# Screening crystals that contain lithium by effective hole mass

Among 14 crystals that contain lithium, we search for an effective hole mass of 2.7 mₑ, with a tolerance of 0.1 mₑ. The effective hole mass is calculated for one candidate after another, with PBE in VASP.

The table below lists the band gap of each candidate. These values come from earlier calculations.

| candidate | structure | band gap (eV) |
|---|---|---|
| NaLiHfWO6 | R3 | 2.785 |
| LiCrSeS | R3m | 0.898 |
| LiGaTe2 | I-42d | 1.593 |
| Ba2NaLiPd2H6 | P-3m1 | 1.280 |
| NaLiC2 | Imm2 | 3.475 |
| Li3PO4 | Pmn2_1 | 5.922 |
| Li6S2ICl | P4/mmm | 3.717 |
| LiAgCO3 | Pm | 1.539 |
| Li3ScCl4F2 | I4/mmm | 4.025 |
| Li3LaSbP | P3m1 | 0.348 |
| CsLi3S2 | P-3m1 | 2.709 |
| LiNb2HO6 | R3 | 3.054 |
| Li4SnS3O | Cmc2_1 | 1.747 |
| Ba2NaLiBi2 | P-62m | 0.377 |

The choice was guided by earlier results for crystals that contain lithium. In that group, those with a larger band gap mostly have a larger effective hole mass. For LiGaTe2, the first candidate, we get 0.3 mₑ. The result is below the target. The next candidate should have a larger band gap. We choose Li3PO4, at 5.922 eV. It gives 3.3 mₑ. That value is too high. We move to a smaller band gap and take Li3ScCl4F2, whose band gap is 4.025 eV. The result is 2.7 mₑ. This is within the tolerance. So this crystal is the one, found after three runs.